In this example we want to find the biaxial strain in the (001) plane at which the band gap of NaBiBr2F2 (P4mm) comes to 2.609 eV, within 0.020 eV. We answer this with calculations using HSE06 in VASP 6.6.1. It is important to know that the atomic positions and cell shapes came from an earlier relaxation with PBE. Only -1, 0, +1 and +2 % are available as settings for the runs, and any answer must be chosen from among them.

The first run is made at 0 % and gives a value of 2.424 eV.
The value falls short of the target, but we need a second point to see the trend. At −1 % we obtain 2.287 eV.
From a linear estimate based on the latest two runs, the target should be reached at about +1.4 %. We choose +1 % as the nearest setting and obtain 2.531 eV.
If we draw a straight line through the two most recent results, it meets the target near +1.6 %. We therefore run at +2 %, the closest available setting, and get 2.618 eV.
The result lies within the tolerance, which means the search is finished. Reaching 2.609 eV took four runs.